# Target band gap for K3As (Fm-3m): a search over the biaxial strain in the (110) plane

The aim here is to find the biaxial strain in the (110) plane that gives K3As (Fm-3m) a band gap of 0.475 eV within 0.009 eV. All calculations were done with PBEsol in VASP. Only -1, 0, +1 and +2 % can be used as settings.

A first run at 0 % results in 0.628 eV. Because the result is too high and a single point gives no direction, the next run was at -1 %. It yields 0.664 eV. The last step went in the wrong direction, so I moved to the other side, to +2 %. It gives 0.477 eV. The value is within the tolerance, so the search was complete after three runs.